Using revPBE in Elk, candidates from 9 crystals with the rock-salt structure are calculated one after the other until one has a minimum direct gap within 0.20 eV of 0.85 eV. Structures were relaxed beforehand with PBEsol. For guidance, the table gives the known mean atomic mass of every candidate.

```json
[
  {"candidate": "SrTe", "mean atomic mass (u)": 108},
  {"candidate": "YN", "mean atomic mass (u)": 51},
  {"candidate": "NaCl", "mean atomic mass (u)": 29},
  {"candidate": "PbTe", "mean atomic mass (u)": 167},
  {"candidate": "AgI", "mean atomic mass (u)": 117},
  {"candidate": "RbCl", "mean atomic mass (u)": 60},
  {"candidate": "AgCl", "mean atomic mass (u)": 72},
  {"candidate": "AgBr", "mean atomic mass (u)": 94},
  {"candidate": "BaTe", "mean atomic mass (u)": 132}
]
```

Among crystals with the rock-salt structure, a higher mean atomic mass has mostly gone with a smaller minimum direct gap in earlier results, so the choice is made with that in mind. A first calculation on AgBr returns 2.82 eV. The result lies above the target, so the search moves to a higher mean atomic mass. BaTe, at 132 u, gives 1.98 eV. Above target, so the next pick is PbTe, whose mean atomic mass, 167 u, is higher. Result: 0.76 eV. This is the crystal we were looking for, so the search stops here.